At what pressure does the maximum zone-centre phonon frequency without LO shift of AlIn2SbAs2 (P3m1) reach 337 cm⁻¹, within 1 cm⁻¹? Calculations with PET-MAD-S 1.6 in UPET 0.3.1 answer this. Runs are available only at 0, 1, 2 and 3 GPa.

Starting at 0 GPa gives a value of 322 cm⁻¹. An extreme setting was tried first. The value it gave was too low. Only one direction is left open. With 2 GPa, the value is 332 cm⁻¹.

A straight line through the last two runs reaches the target at about 3.0 GPa. The nearest available setting is 3 GPa. It gives 337 cm⁻¹. That is within the allowed distance from 337 cm⁻¹. The search is complete.